# Finding the biaxial strain in the (001) plane that gives MnCoNiPt (Pmmm) a chosen density

At what biaxial strain in the (001) plane does the density of MnCoNiPt (Pmmm) reach 12.216 g/cm³, within 0.030 g/cm³? Calculations with SevenNet-0 in SevenNet answer this. Only -1.5, 0, +1.5 and +3 % are open to calculation.

A first calculation at +1.5 % gives 12.036 g/cm³.
The value so far is too low. Since stretching a crystal usually lowers its density, the next setting is 0 %. It gives 12.224 g/cm³.
This meets the target, 12.216 g/cm³, within the tolerance. The search took two runs.